For In2Ni3PBr (R3m), we look for the biaxial strain in the (0001) plane that gives an in-plane stress of 2.69 GPa, accepting a deviation of 0.30 GPa. The runs are done with VASP 6.6.1 at the PBEsol level. Keep in mind that calculations are possible at -2, -1, +1 and +2 % and at no other settings.

The first run, at +1 %, gives 1.41 GPa.

Known from physics: more stretching needs more tensile stress. With the current value too low, the search moves to +2 % and obtains 2.67 GPa. That is close enough to the target, and no further run is needed.